The question: which of 11 crystals that contain arsenic has a density of 7.7 g/cm³, within 0.1 g/cm³? The density is calculated with CHGNet 0.3.0 in the chgnet package, for one candidate at a time. For each candidate we already have the mean atomic mass:

```
candidate   structure  mean atomic mass (u)
AlGa2SbAs2       Imm2                  73.0
SrCo2As2       I4/mmm                  71.1
VAsO4            Cmcm                  31.6
WAs2             C2/m                 111.2
SrCu2As2        P-3m1                  72.9
BaCu2As2       I4/mmm                  82.9
NbAs        NiAs type                  83.9
NiAs        NiAs type                  66.8
Ga5SbAs4         Imm2                  77.0
Al3Ga4As6P        R3m                  60.0
In2SbAs          P3m1                 106.6
```

In crystals that contain arsenic, mean atomic mass and density mostly move together. Those with a higher mean atomic mass tend to have a higher density. We choose with this in mind.

Start with WAs2. The calculated density is 10.6 g/cm³. That is too high. So we pick a crystal with a lower mean atomic mass: BaCu2As2, whose mean atomic mass is 82.9 u. It gives 6.6 g/cm³. Drawing a straight line through the last two results suggests a mean atomic mass of about 90.7 u. Next is NbAs, which comes nearest with 83.9 u. It returns 7.7 g/cm³. That is the crystal we wanted. It took three runs.